# Finding the pressure that gives TiMoSiC (R3m) a chosen mean nearest-neighbour distance

Our target is a mean nearest-neighbour distance of 2.2526 Å for TiMoSiC (R3m), with a tolerance of 0.0009 Å. The setting we vary is the pressure, and each run uses PET-OMat-S in UPET 0.3.1. In this workflow the setting can take the values 0, 1.5, 3 and 6 GPa and nothing in between.

The first run, at 3 GPa, gives 2.2428 Å. The current value is too low. Since pressure usually brings the atoms closer together, the next setting has to lie on the side that corrects this, which is 1.5 GPa. It gives 2.2473 Å. The linear estimate from the last two runs is about -0.3 GPa, so the next run is at 0 GPa, the nearest available setting. It gives 2.2520 Å. This meets the target within the tolerance, and the search is complete after three runs.